Among 14 crystals of space group Immm that contain oxygen, we look for a density of 10.26 g/cm³ within 0.30 g/cm³. Candidates are run one after another, with r2SCAN in the unnamed code. For all candidates, the mean atomic mass is known in advance:

| candidate | mean atomic mass (u) |
|---|---|
| Lu2WMoO8 | 63.1 |
| La2TaN3O | 73.8 |
| SrCa2O3 | 36.0 |
| Si3GeO8 | 23.7 |
| Ba2SrCaO8 | 44.2 |
| TiIr2WO8 | 62.0 |
| SrMg2O3 | 30.7 |
| Ti3SnO8 | 32.5 |
| Li2PdO2 | 30.5 |
| Ir3WO8 | 74.0 |
| NbVIr2O8 | 54.7 |
| Ge3SnO8 | 38.7 |
| RbO | 50.7 |
| NaLiCu2O2 | 31.5 |

We use a trend from earlier results for crystals of space group Immm that contain oxygen: where the mean atomic mass is higher, the density is mostly higher.

For RbO, the first candidate, the density is 3.81 g/cm³. Too low. Next is Ir3WO8, whose mean atomic mass is higher, at 74.0 u. The result is 11.32 g/cm³. A line through the last two points suggests a mean atomic mass of roughly 70.7 u. Among those left, La2TaN3O is closest at 73.8 u and gives 8.25 g/cm³. Summary: no hit. Expected mean atomic mass: between 73.8 u and 74.0 u, based on the results and the search rule. Untried candidates in that range: none. Closest result: Ir3WO8, with 11.32 g/cm³.